Which of 11 crystals of two elements has a band gap of 3.5 eV, within 0.1 eV? This is answered by calculating the band gap of one candidate at a time, with PBE0@PBE in GPAW 26.7.0. All crystal structures in this set come from an earlier relaxation with PBE. The table below lists the mean atomic mass of each candidate, which was known before the search began.

| candidate | structure | mean atomic mass (u) |
|---|---|---|
| Al2S3 | P6_1 | 30.0 |
| SnO2 | R32 | 50.2 |
| SnSe2 | I-42d | 92.2 |
| GeC | R-3m | 42.3 |
| BP | zinc blende | 20.9 |
| GeSe | R3m | 75.8 |
| K2Te | antifluorite | 68.6 |
| SnO2 | Cc | 50.2 |
| CaH2 | Pnma | 14.0 |
| NaH | rock salt | 12.0 |
| TlI | rock salt | 165.6 |

Within crystals of two elements, previous results show an opposite trend between the two properties: as the mean atomic mass increases, the band gap mostly decreases. The next candidate is chosen with this in mind.

The first candidate is SnO2 (Cc), and its band gap comes out as 4.5 eV. The last result is too high, so a crystal with a higher mean atomic mass is next: GeSe, whose mean atomic mass is 75.8 u. It gives 1.4 eV. Too low, so the next choice is K2Te, whose mean atomic mass is lower (68.6 u). The result is 3.5 eV. With this result the search is complete. It took three runs in total.